## Mg2Si (antifluorite): setting the phonon-limited hole mobility at 300 K by strain along [110] under uniaxial stress

Target: a phonon-limited hole mobility at 300 K of 239 cm²/(V s) for Mg2Si (antifluorite), within 6 cm²/(V s). The setting varied is strain along [110] under uniaxial stress, and each run uses PBEsol in Quantum ESPRESSO. The mobility also draws on other calculations: HSE06 bands from VASP, and GGA electron–phonon couplings from Quantum ESPRESSO. The choice of setting is confined to -2.25, -1.5, -0.75 and 0 %.

First run: 159 cm²/(V s) at 0 %.
Because the opening run sat at an extreme of the range and fell short, the search can move in one direction only. -1.5 % is next and yields 242 cm²/(V s).
That is close enough to 239 cm²/(V s), and the search finishes here.